Which biaxial strain in the (0001) plane gives ScInO3 (R32) a minimum direct gap of 3.32 eV? A result within 0.02 eV counts as a hit. Runs are made with PBE in ABINIT 10.8.3. The calculations can be done only at -4.5, -3, -1.5 and 0 %.

We start at 0 %. The result is 3.05 eV.

The first run sits at one end of the available settings. Its value is too low. Settings on one side remain to be tried. Next comes -3 %, with a result of 3.31 eV.

The tolerance is met. The search took two runs in total.